Which of 11 crystals of space group Cm has a volume per atom of 9.449 Å³, within 0.700 Å³? I calculate the volume per atom with PBEsol in VASP, one candidate at a time. The mean atomic mass of each candidate is already known and listed below.

| candidate | mean atomic mass (u) |
|---|---|
| NbAl2SbO8 | 33.1 |
| Zr2N2O | 45.3 |
| MgCd2HgSe4 | 95.7 |
| CsSrCl3 | 65.4 |
| Ni2TeS | 69.3 |
| Hf2WMoO10 | 56.9 |
| Mg2TiSiO6 | 22.1 |
| Li2Ga2Se3S | 52.8 |
| Co8Si7Ge | 46.3 |
| GeB4 | 23.2 |
| Ga3In3AsP5 | 65.3 |

For crystals of space group Cm, a higher mean atomic mass has mostly gone with a larger volume per atom in earlier results, and this guides my choice.

I start with Hf2WMoO10. The calculation gives 13.512 Å³. Too high. The next candidate should have a lower mean atomic mass, so I pick Zr2N2O (45.3 u), which gives 11.939 Å³. By a straight line through the two latest results, the target should lie at a mean atomic mass near 26.9 u. The remaining crystal closest to this is GeB4 (23.2 u). Its result is 9.877 Å³. With this result I have found the crystal I was looking for.